The aim here is to find which of 10 crystals of two elements has a volume per atom of 14.2 Å³ within 0.9 Å³, calculating the volume per atom with r2SCAN in VASP 6.6.1 for one candidate at a time.

The mean atomic mass, already known for each candidate, is listed in the following table.

```
candidate    structure  mean atomic mass (u)
CsH          NiAs type                  67.0
MoSn           WC type                 107.3
AlN             P6_3mc                  20.5
Nb3Sn            Pm-3n                  99.4
PbS2          fluorite                  90.4
YPb3        Cu3Au type                 177.6
HgTe       zinc blende                 164.1
SnSe            P6/mmm                  98.8
PbSe2           P6_322                 121.7
TiNi            P2_1/m                  53.3
```

For crystals of two elements, previous results indicate that the volume per atom is mostly larger when the mean atomic mass is higher, and the search made use of this.

The search begins with AlN, which gives a volume per atom of 10.4 Å³.

The value is too low, which points to a crystal with a higher mean atomic mass, and TiNi, whose mean atomic mass is 53.3 u, yields 13.6 Å³.

This is the crystal that was sought, and the search ends here.